This section determines the pressure required for NaAuCl2 (Amm2) to reach a lattice parameter b of 3.595 Å within 0.006 Å. All runs were performed in GPAW 26.7.0 at the PBEsol level. Runs can be carried out at 0, 1, 2 and 3 GPa and at no other settings.

The first run, at 3 GPa, gave 3.507 Å.

It is known that pressure usually shortens the lattice parameters. Because the current value is too low, 1 GPa was chosen next, and it yielded 3.594 Å.

The target of 3.595 Å is thereby met within the tolerance, and the search was stopped.